Screening crystals of the CsCl type for a target Fermi velocity

To find a crystal among 8 crystals of the CsCl type whose Fermi velocity equals 2.50 ×10⁵ m/s within 0.10 ×10⁵ m/s, we calculated the Fermi velocity candidate by candidate using revPBE in VASP. Earlier calculations provide the mean nearest-neighbour distance for each candidate, and these values are collected in the following table.

```json
[
  {"candidate": "TiMo", "mean nearest-neighbour distance (Å)": 2.7545},
  {"candidate": "TaMo", "mean nearest-neighbour distance (Å)": 2.8061},
  {"candidate": "FeNi", "mean nearest-neighbour distance (Å)": 2.4884},
  {"candidate": "AlRu", "mean nearest-neighbour distance (Å)": 2.6114},
  {"candidate": "NbW", "mean nearest-neighbour distance (Å)": 2.8149},
  {"candidate": "LiMg", "mean nearest-neighbour distance (Å)": 3.0053},
  {"candidate": "WMo", "mean nearest-neighbour distance (Å)": 2.7489},
  {"candidate": "ScPt", "mean nearest-neighbour distance (Å)": 2.8803}
]
```

Earlier results for crystals of the CsCl type link a larger mean nearest-neighbour distance to a higher Fermi velocity in most cases, and this tendency served as a guide in choosing among them.

We began with NbW, for which the calculation yields 7.65 ×10⁵ m/s. As the value lies above the target, the search continued with FeNi, which has a smaller mean nearest-neighbour distance of 2.4884 Å and gives 2.48 ×10⁵ m/s. This crystal is therefore the one sought, and the search ended after two runs.